**Which pressure gives the wanted basal-plane Drude plasma energy for ZrH2 (I4/mmm)**

At which pressure does the basal-plane Drude plasma energy of ZrH2 (I4/mmm) equal 3.84 eV, within 0.02 eV? Calculations with PBEsol in VASP 6.6.1 settle it. Settings are fixed in advance. They are 0, 4, 8 and 12 GPa, and runs are possible at these only.

The first run is at 0 GPa. It gives 3.69 eV.
The first run used the setting at one end of the range. Its value was too low. Only settings on one side remain. The next run uses 4 GPa. It gives 3.80 eV.
The last step went the right way. It did not go far enough. The next run is at 12 GPa. It gives 3.98 eV.
The runs at 4 GPa and 12 GPa lie on either side of the target. The setting 8 GPa lies between them. There the value is 3.90 eV.
Settings 4 GPa and 8 GPa are adjacent. One result lies above 3.84 eV and the other below. Neither falls within the tolerance. The search stops here. The nearest result is 3.80 eV, from 4 GPa. A straight-line estimate for the target is about 5.6 GPa.